## Searching among crystals that contain boron for a chosen band gap

Among 9 crystals that contain boron, the search is for a crystal with a band gap of 0.43 eV, allowing 0.05 eV. Each candidate's band gap is computed in turn with PBE+D3 in VASP.

Previous calculations have established the formation energy of all the candidates, which are summarised in the table below.

```
candidate    structure  formation energy (eV/atom)
BP         zinc blende                       -0.46
BP           NiAs type                        0.71
B2PN                Cm                       -0.40
AlBP2             P3m1                       -0.24
InBP2             P3m1                        0.13
GaBP2             P3m1                       -0.17
BP            wurtzite                       -0.45
AlB3N4           P-6m2                       -0.62
AlB3P4           P-6m2                        0.39
```

Previous results for crystals that contain boron reveal that the formation energy and the band gap tend to move in opposite directions, those with a higher formation energy mostly having a smaller band gap. This helps to narrow the search.

The first calculation, for AlB3P4, yields 0.21 eV.

Too low, then. Moving to a lower formation energy leads to GaBP2 (-0.17 eV/atom), for which the calculation returns 0.32 eV.

Since the value is too low, the next candidate should have a lower formation energy. AlBP2, with -0.24 eV/atom, gives 0.42 eV.

This crystal is therefore the one sought, and the search ends here.